We want the shear strain between [11-20] and [0001] at which TiFe2BiO6 (R3) has a mean nearest-neighbour distance of 2.0053 Å, within 0.0005 Å. To find it, runs are made with MACE-MPA-0 in MACE 0.3.16. A run may be requested at 0, +1.12, +2.25 and +3.38 %, but not at any other setting.

A first calculation at 0 % yields 2.0087 Å. With the first setting already at the limit of the range and its result too high, every remaining candidate lies on one side. Next in line is +1.12 %, with a result of 2.0050 Å. The result falls within the tolerance, so no further runs are needed. In all, two runs were made.